**Which of the crystals that contain tin has the wanted mean nearest-neighbour distance?**

In this exercise, the mean nearest-neighbour distance of 14 crystals that contain tin is calculated one at a time with TPSS in VASP until one comes within 0.0500 Å of 3.0275 Å.

Each candidate's mean atomic mass is given below. It does not need to be calculated:

```
candidate,structure,mean atomic mass (u)
LaSn3,Cu3Au type,123.8
Ge2Sn3,P4/mbm,100.3
GeSnO4,I4_1md,42.6
SiGeSn2,P-4m2,84.5
MgSnSbP,I2_12_12_1,73.9
SnTe,rock salt,123.2
ZnSnN2,P3m1,53.0
SiSn3,R3m,96.1
SiSn2C,P-4m2,69.4
SrSnO3,cubic perovskite,50.9
MgAgSn,half-Heusler,83.6
Ge5Sn,P3m1,80.3
LaTiAlSnO6,F-43m,42.8
In2AgSn2,Fmm2,115.0
```

In earlier results for crystals that contain tin, crystals with a higher mean atomic mass mostly show a larger mean nearest-neighbour distance. That is the rule used here to select candidates.

First, ZnSnN2 is calculated, giving 2.0611 Å.

Too low. A higher mean atomic mass is needed, so In2AgSn2 (115.0 u) is next, giving 3.0300 Å.

That is within the tolerance, so this crystal is the answer, found after two runs.